For Ga3In3As5P (Pmm2), the goal is a minimum direct gap of 0.45 eV within 0.01 eV, and the strain along [001] under uniaxial stress that gives it is sought through r2SCAN calculations in VASP. The available settings were limited to -0.75, 0, +0.75 and +1.5 %.

Starting at +0.75 %, the calculation gives 0.41 eV.

This is too low, and one run does not show which way to go, so a second run is made at 0 %. It gives 0.44 eV. That result lies close enough to 0.45 eV, so no further run is needed.